### Volume per atom of SnPb2S3 (P2_1/m) as a function of share of Pb replaced by Cd

A target volume per atom of 22.103 Å³, with a tolerance of 0.200 Å³, is set for SnPb2S3 (P2_1/m). The required share of Pb replaced by Cd is located by calculations with PBE in Quantum ESPRESSO. The available settings are limited to 0, 25, 50, 75 and 100 %.

The initial calculation is performed at 25 % and yields 25.567 Å³.

This is too high, and one run does not show which way to go, so a second run is made at 0 %. It gives 26.483 Å³.

As the result moved away from the target, the next run is placed on the other side, at 50 %, where 25.351 Å³ is obtained.

The direction of the last step was correct, though not sufficient. At 75 %, further along, 23.518 Å³ is obtained.

A straight-line estimate through the last two points gives about 94 %. The nearest available setting is 100 %, and it yields 22.146 Å³.

The target of 22.103 Å³ is thereby met within the tolerance. No further runs are needed.